Problem: from 8 crystals of space group P6/mmm that contain carbon, find a crystal with a density of states near the Fermi level of 0.15 states/eV per atom (tolerance 0.01 states/eV per atom). The density of states near the Fermi level is computed with r2SCAN in the unnamed code for one candidate at a time. The table below gives the mean nearest-neighbour distance of every candidate, taken from earlier calculations.

\begin{tabular}{lr}
\hline
candidate & mean nearest-neighbour distance (Å) \\
\hline
TaC2 & 2.05 \\
ScC2 & 1.89 \\
ZrC2 & 2.07 \\
NbC2 & 2.03 \\
CuC6 & 1.57 \\
AgC6 & 1.70 \\
TiC2 & 1.85 \\
LiC6 & 1.56 \\
\hline
\end{tabular}

For crystals of space group P6/mmm that contain carbon, earlier results indicate that a larger mean nearest-neighbour distance mostly goes with a higher density of states near the Fermi level. The search uses this relation.

1. The first candidate is ScC2. Its density of states near the Fermi level comes out as 0.33 states/eV per atom.
2. The result is above the target. The next candidate should have a smaller mean nearest-neighbour distance, and CuC6 (mean nearest-neighbour distance 1.57 Å) gives 0.26 states/eV per atom.
3. A candidate with a smaller mean nearest-neighbour distance should bring the value down. The next one is LiC6, whose mean nearest-neighbour distance is 1.56 Å, and it gives 0.15 states/eV per atom.

This crystal is the one sought, and the search ends.